## Screening crystals of four elements for a wanted volume per atom

The question here is which of 12 crystals of four elements has a volume per atom of 18.5 Å³, within 0.2 Å³. We calculate the volume per atom for one candidate at a time with PBE+U in VASP 6.6.1. For each candidate the mean atomic mass is already available:

\begin{tabular}{lrr}
\hline
candidate & structure & mean atomic mass (u) \\
\hline
BaTa2Fe2O9 & I4/mmm & 54 \\
La3SmFe4O12 & Pm & 49 \\
Cs2Mn2ZnO4 & C2/c & 56 \\
MgZn3Cr8O16 & Cm & 32 \\
LiMnGeO4 & P2\_1/m & 28 \\
SrInFeF7 & C2/c & 39 \\
Hf2FeAgF11 & C2/m & 49 \\
RbV2FeO7 & P2/c & 32 \\
Sr2LaNi3O7 & Pmm2 & 46 \\
NbFeCo2O6 & P2\_1/c & 36 \\
Li2CrI6O18 & P3 & 41 \\
Ba5V3Fe2O14 & P-3m1 & 49 \\
\hline
\end{tabular}

In earlier results for crystals of four elements, the crystals with a larger volume per atom were mostly the ones with a higher mean atomic mass, so we use the mean atomic mass to guide the search.

Our first calculation is for LiMnGeO4. The result is 10.8 Å³. Since that falls short, we go for a higher mean atomic mass. Cs2Mn2ZnO4, with a mean atomic mass of 56 u, gives 18.4 Å³. This is close enough to the target of 18.5 Å³, so the search ends with this crystal after two runs.